Calculations with PBE+SOC in the unnamed code were made, one candidate at a time, to find which of 15 crystals of two elements reached a band gap of 1.85 eV, within 0.09 eV. For all candidates, the mean atomic mass had already been established. It is listed below.

| candidate | mean atomic mass (u) |
|---|---|
| LaN (rock salt) | 76 |
| CdS (wurtzite) | 72 |
| ZnTe (zinc blende) | 96 |
| MnO2 (CdI2 type) | 29 |
| MgSe (rock salt) | 52 |
| Rb2S (antifluorite) | 68 |
| BaTe (rock salt) | 132 |
| InP (rock salt) | 73 |
| CaSb2 (P2_1/m) | 95 |
| AlSb (zinc blende) | 74 |
| KBr (rock salt) | 60 |
| GeO2 (rutile) | 35 |
| CdSe (rock salt) | 96 |
| InN (zinc blende) | 64 |
| BiTe3 (R3m) | 148 |

For crystals of two elements, a higher mean atomic mass had mostly coincided with a smaller band gap in earlier results, so candidates were selected with this in mind.

The first candidate was InP, whose band gap came out as 0.00 eV. Since the result was too low, the next candidate was chosen with a lower mean atomic mass. This was MnO2 (29 u), which gave 2.15 eV. From the last two results, a straight line suggested a mean atomic mass of about 35 u. Among those left, GeO2 was nearest at 35 u, and its result was 1.91 eV. This crystal met the target within the tolerance, which concluded the search after three runs.